Which of 12 mercury-doped crystals has a substitution energy of 4.8 eV, to within 0.2 eV? To answer this, candidates are calculated one after another with r2SCAN in the unnamed plane-wave code. Earlier calculations provide the distance to the site's neighbours for every candidate, as given in the following table.

```json
[
  {"candidate": "InCuO2", "crystal structure": "R-3m", "defect": "Hg-doped, cell of 28 atoms", "mean distance to neighbours (Å)": 2.3776},
  {"candidate": "In2Pt", "crystal structure": "antifluorite", "defect": "Hg-doped, cell of 24 atoms", "mean distance to neighbours (Å)": 2.8238},
  {"candidate": "Al2Ga4As5N", "crystal structure": "Pm", "defect": "Hg-doped, cell of 24 atoms", "mean distance to neighbours (Å)": 2.5535},
  {"candidate": "Na2Be2O3", "crystal structure": "P2_1/c", "defect": "Hg-doped, cell of 28 atoms", "mean distance to neighbours (Å)": 2.4470},
  {"candidate": "ZnCu2SiTe4", "crystal structure": "I-42m", "defect": "Hg-doped, cell of 32 atoms", "mean distance to neighbours (Å)": 2.8168},
  {"candidate": "Ag3Br2Cl", "crystal structure": "P-3m1", "defect": "Hg-doped, cell of 24 atoms", "mean distance to neighbours (Å)": 2.9956},
  {"candidate": "InAgO2", "crystal structure": "R-3m", "defect": "Hg-doped, cell of 28 atoms", "mean distance to neighbours (Å)": 2.3417},
  {"candidate": "Cu3PSe4", "crystal structure": "Pmn2_1", "defect": "Hg-doped, cell of 32 atoms", "mean distance to neighbours (Å)": 2.6804},
  {"candidate": "TaAlCo2", "crystal structure": "Heusler", "defect": "Hg-doped, cell of 32 atoms", "mean distance to neighbours (Å)": 2.6596},
  {"candidate": "GaIn2SbAs2", "crystal structure": "P3m1", "defect": "Hg-doped, cell of 36 atoms", "mean distance to neighbours (Å)": 2.7334},
  {"candidate": "InAs", "crystal structure": "rock salt", "defect": "Hg-doped, cell of 32 atoms", "mean distance to neighbours (Å)": 2.8857},
  {"candidate": "Ba3Zn2Au2P4", "crystal structure": "P-3m1", "defect": "Hg-doped, cell of 44 atoms", "mean distance to neighbours (Å)": 2.6776}
]
```

Among mercury-doped crystals, a larger distance to the site's neighbours has in earlier results mostly gone with a lower substitution energy, and the selection is guided accordingly. The first candidate is Hg-doped ZnCu2SiTe4, with a calculated substitution energy of 0.7 eV. As the result falls short of the target, the next candidate should have a smaller distance to the site's neighbours. Hg-doped InAgO2, at 2.3417 Å, is chosen and yields 4.8 eV. This crystal therefore meets the target of 4.8 eV, and the search concludes after two runs.